The question considered here is at which biaxial strain in the (100) plane the band gap of RuAs2 (Pnnm) reaches 0.242 eV, to within 0.010 eV. It is answered by calculations with PBE in GPAW 26.7.0 with local orbitals. These calculations start from structures that had been relaxed with PBEsol. It should be understood that results can be obtained solely at -2.25, -1.5, -0.75 and 0 %.

Starting at 0 %, one obtains 0.451 eV.

The first run used a setting at one end of the available range, and its result was too high. Only settings on one side therefore remain, and the next run uses -0.75 %, which gives 0.408 eV.

The direction was right, the distance too small. A run at -1.5 %, beyond the last setting, gives 0.328 eV.

On a linear estimate from the preceding two runs, the target should be met near -2.31 %. The next run is at -2.25 %, the nearest setting available, and gives 0.247 eV.

This result agrees with the target of 0.242 eV within the tolerance, and the search ends after four runs.